The aim is to find the strain along [0001] under uniaxial stress at which the volume per atom of TiMoTe3S (P3m1) equals 22.98 Å³, within a tolerance of 0.02 Å³. The calculations use LDA in CP2K. The set of settings at which calculations were possible is limited to -2.25, -1.5, -0.75 and 0 %.

The search begins at 0 %, where the value obtained is 23.39 Å³. At this stage the result is too high. It is known that stretching a crystal usually gives it more volume, and the search therefore moves to −1.5 %. This setting gives 23.11 Å³. Drawing a straight line through the two most recent results suggests about −2.20 %. The run is therefore made at −2.25 %, the nearest available setting, and yields 22.97 Å³. This lies within the tolerance around the target of 22.98 Å³, and the search ends after three runs.

The complete sequence of runs is given in the table that follows, beginning with the earliest.

```json
[
  {"strain (%)": 0, "volume per atom (Å³)": 23.39},
  {"strain (%)": -1.5, "volume per atom (Å³)": 23.11},
  {"strain (%)": -2.25, "volume per atom (Å³)": 22.97}
]
```